For NaBr (rock salt), the volume per atom depends on the biaxial strain in the plane normal to [001]. Runs with PBE in the unnamed plane-wave code are used to find where it equals 29.57 Å³, within 0.20 Å³. Runs are possible at -4.38, 0, +0.61, +2.76 and +4.73 % and at no other setting.

The search starts at +0.61 %, where the value is 27.74 Å³.

At this stage the value is too low. Because stretching a crystal usually gives it more volume, the search moves to +4.73 %. The result is 29.49 Å³.

The result falls within the tolerance around the target. The search is complete after two runs.